Goal: the pressure at which the maximum atomic spin moment of ZnCoPb2S4 (P4/mmm) reaches 1.31 μB, within 0.01 μB. Calculations use PBEsol in VASP. The choice is limited to 0, 1, 2 and 3 GPa. Runs at other settings are not possible.

The search starts at 0 GPa, which gives 1.44 μB.

Run one was at an extreme setting. The value was above the target. Only one direction is left to search. 2 GPa was tried next. Result: 1.32 μB.

This is within the tolerance. The search ends here.